Target: a density of 3.211 g/cm³ for Sc (R-3m), within 0.007 g/cm³. Setting varied: biaxial strain in the (0001) plane. Each run is calculated with PBEsol in VASP. Only the settings -1, 0, +1 and +2 % are supported for runs.

The first run, at 0 %, gives 3.166 g/cm³.

It is known that stretching a crystal usually lowers its density. As the value so far is too low, -1 % is the appropriate next setting. It yields 3.212 g/cm³. The result matches the target 3.211 g/cm³ within the tolerance, so no further runs are needed.